A target maximum zone-centre phonon frequency without LO shift among crystals of space group C2/m

Among 13 crystals of space group C2/m, we look for a maximum zone-centre phonon frequency without LO shift of 620 cm⁻¹, within 20 cm⁻¹. Calculations with MACE-MPA-0 in MACE handle one candidate at a time. The following table lists the known mean atomic mass of each candidate:

```
candidate   mean atomic mass (u)
FeCo2Ni                    58.10
Bi4SbBrO4                 110.16
Sr2Sb2S3O2                 60.77
IrRu3O8                    51.95
HgPd2Pt                   152.13
WMoSi4                     65.36
SrHfNi4Si4                 61.32
LiBiO3                     52.78
Mg2SiGeO6                  24.53
NaCu7O4                    44.32
Mo6C5                      57.80
FeAu3                     161.69
Co4Ni                      58.89
```

For crystals of space group C2/m, the mean atomic mass and the maximum zone-centre phonon frequency without LO shift tend to move in opposite directions. Earlier results show that a higher mean atomic mass mostly means a lower maximum zone-centre phonon frequency without LO shift. The search follows that hint.

We start with WMoSi4. The calculation gives 400 cm⁻¹.

The result falls short. We turn to a crystal with a lower mean atomic mass: Mg2SiGeO6, at 24.53 u. Its result is 749 cm⁻¹.

The last two results define a straight line. It reaches the target at a mean atomic mass of roughly 39.62 u. NaCu7O4, at 44.32 u, is the nearest candidate left, and it gives 647 cm⁻¹.

A linear estimate from the last two results points to a mean atomic mass near 49.56 u. The closest remaining candidate is IrRu3O8, with 51.95 u. Its result is 606 cm⁻¹.

It lies within the tolerance, so this is the crystal that was sought. The search took four runs.